The search concerns 12 crystals of two elements, of which one with a minimum direct gap of 1.2 eV (within 0.2 eV) is wanted. Each minimum direct gap is calculated separately with PBE in VASP. The table below lists the formation energy of the candidates as known from earlier calculations.

```
candidate         formation energy (eV/atom)
TiO2 (P3_221)                         -3.034
BeS (NiAs type)                       -0.544
PtS (P4_2/mmc)                        -0.425
Si3Ge (P-4m2)                          0.016
Cs2Se (P6_3/mmc)                      -1.010
ZnS (P3m1)                            -0.804
SrF2 (Pmc2_1)                         -3.741
In2O3 (Pbca)                          -1.546
CO2 (P4_12_12)                        -0.841
Si4Ge (Cm)                             0.011
SnS (Pnma)                            -0.445
Si9Ge (I-4)                            0.005
```

Earlier results for crystals of two elements show that a higher formation energy mostly goes with a smaller minimum direct gap. This is used to guide the choice. The search starts with ZnS, giving 2.0 eV. Since the target has been exceeded, SnS is chosen for its higher formation energy of -0.445 eV/atom, and it gives 1.1 eV. The target is met by this crystal, so no further candidates are examined.